### Setting the maximum zone-centre phonon frequency without LO shift of GaAlAs2 (R3m) by adjusting the strain along [0001] under uniaxial stress

At which strain along [0001] under uniaxial stress does GaAlAs2 (R3m) attain a maximum zone-centre phonon frequency without LO shift of 331 cm⁻¹ within 1 cm⁻¹? I address this question with GFN1-xTB in tblite. I could only run calculations at -4.5, -3, -1.5 and 0 %, so the answer is restricted to these settings.

The initial run at 0 % gives a value of 322 cm⁻¹. I began at an extreme of the setting range and obtained a value below the target. That left settings on one side only, and I continued with -3 %, which yielded 338 cm⁻¹. The last two runs, joined by a straight line, put the target at roughly -1.7 %. At -1.5 %, the nearest available setting, I find 331 cm⁻¹. This matches the target of 331 cm⁻¹ within the tolerance, so I stopped the search after three runs.